Matching a target maximum zone-centre phonon frequency without LO shift within crystals that contain sulfur

The task is to find, among 13 crystals that contain sulfur, one with a maximum zone-centre phonon frequency without LO shift of 278 cm⁻¹ ± 8 cm⁻¹. The candidates are calculated one after another with MACE-MPA-0 in MACE 0.3.16.

Known mean atomic masses of the candidates:

```
candidate,structure,mean atomic mass (u)
CaLa3As3S,P-6m2,89.20
ZrZnTl2S4,C2/m,86.70
BePbS2,R-3m,70.08
Pb3SeS2,Immm,127.45
AgRuSO,R3m,64.25
CuAgAsS3,Cc,57.09
Lu2AlGaS5O,Cm,62.29
Gd2Se2S,P-6m2,100.90
ReSnS4,Imma,72.19
LaAgTeS,P2_1/c,101.61
HgPb2S3,Immm,118.53
NaLaHf2S6,Amm2,71.12
ZrWS4,I-4,67.22
```

For crystals that contain sulfur, earlier results suggest that a higher mean atomic mass usually comes with a lower maximum zone-centre phonon frequency without LO shift, so the choice follows that trend.

First, NaLaHf2S6 is calculated, with a maximum zone-centre phonon frequency without LO shift of 409 cm⁻¹. This is too high, so a crystal with a higher mean atomic mass is taken next: LaAgTeS, with 101.61 u. It gives 237 cm⁻¹. A straight line through the last two results puts the target at a mean atomic mass of about 94.34 u. Of the remaining candidates, CaLa3As3S comes nearest (89.20 u) and gives 273 cm⁻¹. This crystal is the one sought, and the search ends.